Calculations in CP2K with PBEsol are used here. They should find the biaxial strain in the (010) plane at which RhRu11 (Amm2) reaches a density of states near the Fermi level of 0.772 states/eV per atom, within 0.005 states/eV per atom. The geometry was not relaxed here. That step used r2SCAN beforehand. We may pick from -2.4, -1.2, 0, +1.2 and +2.4 %. No other setting can be run.

At 0 %, the first run gives 0.811 states/eV per atom. Too high, then. With one run, the direction is not yet clear. We try -2.4 % next and get 0.773 states/eV per atom. It meets the tolerance. In total the search took two runs.